The question was which of 15 crystals of space group P1 came to a minimum direct gap of 0.409 eV, within 0.100 eV. Candidates were calculated one after the other with PBEsol in VASP.

Known from previous calculations, the mean nearest-neighbour distance of the candidates was as follows.

| candidate | mean nearest-neighbour distance (Å) |
|---|---|
| ZrTi3O8 | 1.9195 |
| Mg3ZnSi4N8 | 1.8238 |
| Ag4SiGeS6 | 2.2601 |
| ScTiInSiO7 | 1.7837 |
| Zn2Ge2SbAsP2 | 2.3879 |
| ZrSi3Sn2O12 | 1.7135 |
| Mg3Ti2ZnSi2O12 | 1.7773 |
| ZrHf2SnO8 | 2.0413 |
| V2SbAsO8 | 1.7903 |
| TiSi2GeN4O2 | 1.7170 |
| Mg3Si2Ge2SnN8 | 1.8681 |
| Ge3Se4O2 | 2.0531 |
| Mg3Zn2GeO6 | 1.9511 |
| Mg4HfSi2SnN8 | 1.8672 |
| Al5Ga3As8 | 2.4557 |

Guide for the choice: in earlier results for crystals of space group P1, those with a larger mean nearest-neighbour distance mostly had a smaller minimum direct gap.

Run 1 was on V2SbAsO8. The minimum direct gap came to 1.336 eV.

Since the value was too high, the next candidate needed a larger mean nearest-neighbour distance. Mg3Zn2GeO6, at 1.9511 Å, was run and gave 2.003 eV.

Mg3Zn2GeO6 went the wrong way, against the rule of thumb. The mean nearest-neighbour distance evidently did not decide the result alone. Continued. Since the value was too high, the next candidate needed a larger mean nearest-neighbour distance. Ag4SiGeS6, at 2.2601 Å, was run and gave 0.705 eV.

A straight line through the last two results put the target at a mean nearest-neighbour distance of about 2.3306 Å. Of those left, Zn2Ge2SbAsP2 came nearest (2.3879 Å) and gave 0.436 eV.

Zn2Ge2SbAsP2 met the target with 0.436 eV, after four runs.